On the biaxial strain in the (11-20) plane needed for a given density in SiGe5 (P3m1)

Calculations with PET-OMAD-S in UPET are used to find at which biaxial strain in the (11-20) plane the density of SiGe5 (P3m1) comes to 4.71 g/cm³, within 0.01 g/cm³. Runs could be performed at 0, +0.75, +1.5 and +2.25 % and at no other settings.

The first run, at 0 %, gives 4.87 g/cm³. Here the value was too high, and stretching a crystal usually lowers its density. The next setting chosen on that basis was +1.5 %, giving 4.76 g/cm³. A straight line through the last two runs reaches the target at about +2.18 %. The nearest available setting is +2.25 %, which gives 4.71 g/cm³. Since this is within the tolerance of the target value, the search was complete after three runs.